We search 11 crystals of two elements for a volume per atom of 10.30 Å³ within 0.70 Å³, running PBE+D3(BJ) in the unnamed code on one candidate after another.

We have the mean atomic mass for all candidates in advance, as listed here.

```
candidate             mean atomic mass (u)
TeO2 (P2_12_12_1)                       53
TlCl (CsCl type)                       120
NaP2 (P-1)                              28
CaC8 (P6/mmm)                           15
Si3N4 (Fd-3m)                           20
SnO (P4/nmm)                            67
SnTe (P4/mmm)                          123
Al2Au (antifluorite)                    84
Cu2O (Pn-3m)                            48
IrO2 (rutile)                           75
PbO2 (R-3m)                             80
```

Earlier results for crystals of two elements show that a higher mean atomic mass mostly goes with a larger volume per atom. This guides the choice of the next candidate.

1. Starting with TlCl, we obtain 30.06 Å³.
2. Too high. The next choice is CaC8, with a lower mean atomic mass of 15 u, and it returns 10.50 Å³.

This crystal fits the target of 10.30 Å³, and the search stops here.